Calculations with PBE in VASP are used to locate the strain along [001] under uniaxial stress at which the transverse strain of SrTiO3 (Amm2) equals −0.39 % to within 0.05 %. Runs are available only at -3, -1.5, +1.5 and +3 %.

At −1.5 %, the starting point, the result is 0.28 %. Because a crystal that is stretched in one direction usually shrinks across it, a value that is too high calls for a move toward +3 %. That run gives −0.42 %. The search is complete after two runs, since this value is within the tolerance. By interpolation between runs, a value of exactly −0.39 % corresponds to about +2.81 %.